Screening of crystals of the NiAs type that contain hydrogen for a chosen density

Using VASP 6.6.1 with PBE, the density was computed candidate by candidate to find which of 9 crystals of the NiAs type that contain hydrogen comes to 2.0 g/cm³ within 0.4 g/cm³.

The table that follows gives the mean atomic mass of each candidate, known in advance.

```
candidate  mean atomic mass (u)
CdH                       56.71
MgH                       12.66
PtH                       98.04
CaH                       20.54
ErH                       84.13
BeH                        5.01
LiH                        3.97
CsH                       66.96
HgH                      100.80
```

The choice of candidates was guided by earlier results for crystals of the NiAs type that contain hydrogen, in which those with a higher mean atomic mass mostly show a higher density.

The first candidate is PtH, with a calculated density of 17.6 g/cm³. Too high. A crystal with a lower mean atomic mass is chosen, LiH (3.97 u), and gives 0.9 g/cm³. The linear estimate based on the last two results is a mean atomic mass of about 10.17 u. Of the candidates not yet calculated, MgH (12.66 u) lies nearest and yields 1.8 g/cm³. Because this result lies within the tolerance, this crystal is the one sought, identified after three runs.